## A target formation energy among crystals of space group I4/mmm

One at a time, 13 crystals of space group I4/mmm are calculated with LDA in GPAW until one has a formation energy of −0.895 eV/atom, within 0.030 eV/atom.

The table lists the mean nearest-neighbour distance for each candidate, taken from earlier calculations.

```json
[
  {"candidate": "MoGe2", "mean nearest-neighbour distance (Å)": 2.6456},
  {"candidate": "NbSi2", "mean nearest-neighbour distance (Å)": 2.6569},
  {"candidate": "SnPb2TeSe2", "mean nearest-neighbour distance (Å)": 2.9961},
  {"candidate": "Hf2Hg", "mean nearest-neighbour distance (Å)": 2.9964},
  {"candidate": "SrZn2Ag2", "mean nearest-neighbour distance (Å)": 2.6847},
  {"candidate": "Ba2CaZr4PbO12", "mean nearest-neighbour distance (Å)": 2.2128},
  {"candidate": "SrGa2Cd2", "mean nearest-neighbour distance (Å)": 2.7348},
  {"candidate": "AlAu2", "mean nearest-neighbour distance (Å)": 2.7079},
  {"candidate": "Hf2Cu", "mean nearest-neighbour distance (Å)": 2.7724},
  {"candidate": "NaZn2Ga2", "mean nearest-neighbour distance (Å)": 2.6099},
  {"candidate": "ZrPt2Si2", "mean nearest-neighbour distance (Å)": 2.4571},
  {"candidate": "CaNi2As2", "mean nearest-neighbour distance (Å)": 2.4668},
  {"candidate": "Li2PdH4", "mean nearest-neighbour distance (Å)": 1.7799}
]
```

Among crystals of space group I4/mmm, a larger mean nearest-neighbour distance has mostly gone with a higher formation energy in earlier results. The search uses this as a guide, within crystals of space group I4/mmm.

Starting with SrGa2Cd2, the result is −0.406 eV/atom. Above the target, so the search moves to a smaller mean nearest-neighbour distance. NaZn2Ga2, with 2.6099 Å, gives −0.050 eV/atom. The result for NaZn2Ga2 moved away from the target, against the rule of thumb. So mean nearest-neighbour distance is not all that counts. The search continues. Since the value is too high, Ba2CaZr4PbO12 is chosen for its smaller mean nearest-neighbour distance of 2.2128 Å. Its result is −3.406 eV/atom. On a linear estimate the target needs a mean nearest-neighbour distance of about 2.5099 Å. Among the remaining candidates, CaNi2As2 is closest at 2.4668 Å. Its result is −0.739 eV/atom. Linear estimate from the last two results: a mean nearest-neighbour distance of about 2.4519 Å. The closest remaining candidate is ZrPt2Si2, at 2.4571 Å. It gives −0.874 eV/atom. That result meets the target of −0.895 eV/atom, and the search stops after five runs.